**Matching a required ionisation energy within single layers**

Goal: among 10 single layers, find one with an ionisation energy of 6.9 eV within 0.1 eV. The ionisation energy is computed with LDA in GPAW 26.7.0 with local orbitals for one candidate after another. The crystal structures were relaxed beforehand with r2SCAN.

For each candidate, the band gap is known from earlier calculations:

```
candidate  band gap (eV)
CdMoTeO6           3.069
GaSe               1.814
MgGeBr6            1.521
AlSe               1.884
CdMoSO6            2.761
HgGeBr6            1.307
CdMoSeO6           3.119
ZnGeBr6            1.389
CdGeBr6            1.411
InSe               1.362
```

Earlier results for single layers show that those with a larger band gap mostly have a higher ionisation energy. I used this to guide the choice.

The first calculation, for HgGeBr6, gives an ionisation energy of 6.7 eV. Since the result is below the target, I picked a crystal with a larger band gap: CdGeBr6, at 1.411 eV. It gives 6.9 eV. That matches the target of 6.9 eV, and the search ends after two runs.